**Dependence of the mean nearest-neighbour distance of HfS2 (CdI2 type) on biaxial strain in the (0001) plane**

This section finds the biaxial strain in the (0001) plane giving HfS2 (CdI2 type) a mean nearest-neighbour distance of 2.532 Å, within 0.001 Å, using PBE+D3(BJ) calculations in GPAW. Calculations are available only at -3.6, -2.4, -1.2 and 0 %.

A first calculation at 0 % gives 2.541 Å.

The current value is too high. Since stretching a crystal usually moves its atoms apart, the next setting is -1.2 %, which gives 2.532 Å.

This is within the tolerance, and the search ends.